# Searching crystals that contain bismuth for a wanted effective electron mass

Among 9 crystals that contain bismuth, we are looking for one whose effective electron mass is 0.416 mₑ, to within 0.020 mₑ. Each candidate is calculated in turn with r2SCAN+D3(BJ) in GPAW. From earlier calculations, we already know the minimum direct gap of each candidate. The table below lists these values.

\begin{tabular}{lr}
\hline
candidate & minimum direct gap (eV) \\
\hline
BiTeI (P3m1) & 1.509 \\
BiSbTe3 (P2/m) & 0.470 \\
In5BiS9 (Cm) & 2.024 \\
CuBiSCl2 (Cmcm) & 0.783 \\
CaMg2Bi2 (P-3m1) & 1.279 \\
InBi2SbTe6 (Cm) & 0.745 \\
Bi6Te7Se2 (C2/m) & 0.735 \\
BiSb3Te2Se4 (Pm) & 0.671 \\
BiI3 (R-3) & 2.762 \\
\hline
\end{tabular}

Earlier results show that, for crystals that contain bismuth, the effective electron mass is mostly larger where the minimum direct gap is larger. This is the rule we use to pick candidates.

Our first calculation is for Bi6Te7Se2, with a result of 0.138 mₑ. Too low. The next candidate should have a larger minimum direct gap, so we pick BiTeI, with 1.509 eV, and get 0.355 mₑ. The value lies below the target, so we turn to In5BiS9, whose minimum direct gap of 2.024 eV is larger. It comes out at 0.514 mₑ. Here the search stops. If we follow the rule that guided it and take the results so far into account, the wanted crystal should have a minimum direct gap no lower than 1.509 eV and no higher than 2.024 eV. No untried candidate lies in that interval. Our closest result was for BiTeI, which gave 0.355 mₑ.